# Al7Co2Cu3Ru2 (P4mm): the pressure that gives the wanted mean nearest-neighbour distance

The pressure at which the mean nearest-neighbour distance of Al7Co2Cu3Ru2 (P4mm) reaches 2.5087 Å, within 0.0030 Å, is sought by calculations with PBE in VASP. Calculations are available for 0, 3, 6, 9 and 12 GPa only.

The search is started at 3 GPa, which gives 2.5245 Å.

It is known that pressure usually brings the atoms closer together. As the current value is too high, 6 GPa is run next and gives 2.5103 Å.

This is within the tolerance, and the search is ended.